For RhRu5 (P-3m1), the question is which biaxial strain in the (0001) plane brings the volume per atom to 14.01 Å³, within 0.05 Å³. This is answered by calculations with PBE in GPAW. Runs are limited to -2.4, -1.2, 0, +1.2 and +2.4 %, and no intermediate settings are available.

We begin at 0 %, which gives 13.79 Å³.
So far the value is too low. It is known that stretching a crystal usually gives it more volume. The search therefore moves to +1.2 %, which gives 14.03 Å³.
This agrees with the target of 14.01 Å³ within the tolerance, and the search ends after two runs.